**Screening crystals of space group P-6m2 that contain germanium for a given elastic constant C12**

Among 12 crystals of space group P-6m2 that contain germanium, one with an elastic constant C12 of 180 GPa within 10 GPa is sought. Each candidate is calculated separately using SevenNet-0 in SevenNet.

Earlier calculations provide the formation energy for all candidates, as listed below.

```
candidate    formation energy (eV/atom)
Zr4AlGeC2                         -0.75
Ru8SiGe3                          -0.15
Zr4ZnGeC2                         -0.71
Sc2AgGeN4                         -0.61
Co4GePb                            0.25
Pd4SiGe                           -0.51
Co4GeP                            -0.22
Rh6GePb                           -0.07
Co4GeAs                           -0.10
Ru4SiGe                           -0.21
ZrCo6Si3Ge3                       -0.44
Co4GeSn                            0.01
```

For crystals of space group P-6m2 that contain germanium, earlier results indicate that the elastic constant C12 is mostly higher when the formation energy is higher. This rule guided the next choice.

1. The search begins with Zr4AlGeC2, which gives 85 GPa.
2. The value is under the target. Next is Pd4SiGe, whose formation energy is higher, at -0.51 eV/atom. The result is 246 GPa.
3. From the last two results, a linear estimate gives roughly -0.61 eV/atom for the formation energy. The candidate left that comes nearest is Sc2AgGeN4 (-0.61 eV/atom). It gives 162 GPa.

Based on the results and the rule used to guide the search, the crystal sought should have a formation energy between -0.61 eV/atom and -0.51 eV/atom. None of the remaining candidates falls within these limits, so the search was stopped. The nearest value came from Sc2AgGeN4 (162 GPa).